The aim is to find the strain along [010] under uniaxial stress that brings the transverse strain of FeCoNiPt (Pmmm) to -0.379 %, within 0.090 %. We answer this with EAM in LAMMPS. The available settings are limited to -2, -1, +1 and +2 %.

The first run, at -2 %, gives 0.907 %. The current value is too high. Since a crystal that is stretched in one direction usually shrinks across it, the next run uses -1 % and gives 0.446 %. A linear estimate from the last two runs places the target near +0.8 %. We run the closest available setting, +1 %, and obtain -0.434 %. This lies within the tolerance of the target, and the search ends here.

The table that follows gives each run described above, in chronological order.

| strain (%) | transverse strain (%) |
|---|---|
| -2 | 0.907 |
| -1 | 0.446 |
| 1 | -0.434 |